This search covers 12 crystals of the WC type. The goal is a density of states near the Fermi level of 1.0 states/eV per atom, within 0.1 states/eV per atom. Candidates are calculated one at a time with revPBE in FLEUR. Structure relaxation was done separately, with PBEsol.

The table below lists the candidates with their known mean atomic mass.

```
candidate  mean atomic mass (u)
AlNi                         43
ErNb                        130
WN                           99
NbP                          62
ErHf                        173
MoN                          55
TiRh                         75
NiPd                         83
NbN                          53
TaN                          97
HfN                          96
NiPt                        127
```

For crystals of the WC type, earlier results link two properties. A higher mean atomic mass mostly comes with a higher density of states near the Fermi level. We pick candidates with this in mind.

TaN is calculated first. Its density of states near the Fermi level is 0.0 states/eV per atom. The last result is too low. We therefore try NiPt, whose mean atomic mass of 127 u is higher. This gives 1.6 states/eV per atom. Too high. We move to a lower mean atomic mass and choose WN (99 u). The result is 0.5 states/eV per atom. Look at the range of mean atomic mass that the search points to. It runs from 99 u to 127 u. This range follows from the results so far and from the rule that guided the search. None of the remaining candidates lies in it. Of all crystals tried in the three runs, WN came nearest, at 0.5 states/eV per atom. So the search ends without finding the wanted crystal.